The task is to find, among 12 crystals that contain scandium, a crystal whose effective hole mass is 1.725 mₑ, to within 0.070 mₑ. Each candidate is calculated in turn with revPBE in SIESTA. The table below lists the band gap of each candidate, taken from earlier calculations.

```
candidate  structure  band gap (eV)
ScAlBi2O6     P4/mmm            0.8
Sc2GaInO6         Cm            2.5
Sc4AlGaN6         Cm            1.1
ScGa3O6           R3            2.8
Li2ScAlO4      P-3m1            3.4
ScAlGa2N4      P-42m            2.4
YScN2           P3m1            1.5
YScInN3         I4mm            0.7
Sc2InN3        P-3m1            1.1
YScAlN3         I4mm            0.5
ScInN2         P-4m2            1.3
ScAlAg2O4      P-3m1            1.5
```

Since earlier results for crystals that contain scandium show that a larger band gap mostly goes with a larger effective hole mass, we can use the band gap to guide the choice.

1. Our first choice is ScInN2, and its effective hole mass turns out to be 1.166 mₑ.
2. That is too low, so the next candidate should have a larger band gap: YScN2, at 1.5 eV. It gives 0.489 mₑ.
3. The result for YScN2 moved away from the target, against the rule of thumb. So the band gap is not all that counts. The search continues. As the value falls short of the target, a crystal with a larger band gap is chosen next. This is Sc2GaInO6, at 2.5 eV, and the result is 4.445 mₑ.
4. Too high. ScAlGa2N4, with a smaller band gap of 2.4 eV, comes next. It yields 1.681 mₑ.

This matches the target within the tolerance, so this crystal is the one we were looking for.